Using GPAW with PBEsol+D3(BJ), we search for the biaxial strain in the (001) plane that brings the volume per atom of AlGa2As3 (Imm2) to 22.19 Å³ within 0.04 Å³. No setting other than -2, -1, 0, +1 and +2 % can be sampled.

The first run, at 0 %, gives 22.38 Å³.

The value obtained so far is too high. It is known that stretching a crystal usually gives it more volume, so the search moves to −1 % and obtains 22.16 Å³. The search is complete after two runs, since this value matches the target within the tolerance.